Search for the pressure that gives Lu4Ti3O12 (R-3) a target mean nearest-neighbour distance

The search concerns Lu4Ti3O12 (R-3): which pressure gives a mean nearest-neighbour distance of 1.9740 Å, within 0.0020 Å? It is carried out with PBEsol in VASP. Runs are restricted to the settings 0, 4, 8 and 16 GPa.

At 0 GPa, the first result is 1.9861 Å.

The value so far is too high. Since pressure usually brings the atoms closer together, 4 GPa was run next. It gave 1.9735 Å. This result lies within the tolerance, so no further runs are needed. Total: two runs.